## Matching a required effective electron mass across crystals of three elements

Using revPBE in GPAW, we calculated the effective electron mass for one candidate at a time in order to find which of 10 crystals of three elements reaches 0.577 mₑ within 0.030 mₑ. The structures were not relaxed in this step but had already been optimised with r2SCAN. Prior calculations have established the minimum direct gap of all the candidates, and we summarise them as follows.

| candidate | structure | minimum direct gap (eV) |
|---|---|---|
| ZrHf3O8 | P-4m2 | 4.447 |
| CdZnS2 | P3m1 | 1.346 |
| Hf3TiO8 | P-4m2 | 2.394 |
| Tl3AsSe3 | R3m | 0.795 |
| CdPbSe2 | P-4m2 | 1.245 |
| Si3SnO8 | Fmm2 | 3.673 |
| Ti3GeO8 | Pmmm | 1.465 |
| SnSiO4 | Pmma | 2.459 |
| Si3GeO8 | Fmm2 | 4.992 |
| Lu3AsSe3 | R3m | 1.024 |

For crystals of three elements, previous calculations indicate that those with a larger minimum direct gap mostly also have a larger effective electron mass, and the next candidate was chosen on this basis. The search started with CdPbSe2, yielding 0.307 mₑ. Since the value was too low, SnSiO4 (Pmma) was calculated next, its minimum direct gap of 2.459 eV being larger. The result was 0.523 mₑ. With the result below the target, the search moved to Si3SnO8, whose minimum direct gap is larger at 3.673 eV, and obtained 0.878 mₑ. The search was therefore concluded without a match. The results, taken together with the guiding rule, place the minimum direct gap of the sought crystal between 2.459 eV and 3.673 eV, whereas no remaining candidate lies in that interval. Of the crystals examined, SnSiO4 (Pmma) came nearest, with 0.523 mₑ.